Finding a crystal with a chosen density among crystals that contain selenium

Which of these 11 crystals that contain selenium has a density of 5.9 g/cm³, within 0.1 g/cm³? We calculate the density for one candidate at a time, using PET-OMat-S in UPET.

The mean atomic mass is already known for every candidate. Here it is:

```
candidate,mean atomic mass (u)
Al2Cu2SeS3 (C2),45
Ti6SeS5 (P-6m2),44
ZnBe3Se2S2 (R3m),39
Zn3Cd2SeS4 (R3m),63
NaCrSeS (R3m),47
In3SbTe5Se (Cm),118
Ga4FeAgSe8 (C2),77
Tl5AgSe3 (P-62m),152
Mg2Cd3TeSe4 (Cm),83
Cd3CoSe4 (Amm2),89
Mg2Cd2Te3Se (C2),92
```

Here is a helpful pattern from earlier results: among crystals that contain selenium, the mean atomic mass and the density mostly rise together. So we let the mean atomic mass guide our choice.

The first candidate is Al2Cu2SeS3, which gives 3.8 g/cm³.

The value is below the target. We move to a higher mean atomic mass and pick Mg2Cd2Te3Se, with 92 u, which gives 4.6 g/cm³.

Since the result is too low, the next candidate should have a higher mean atomic mass. We take In3SbTe5Se (118 u) and get 5.9 g/cm³.

This crystal matches the target of 5.9 g/cm³, so we are done after three runs.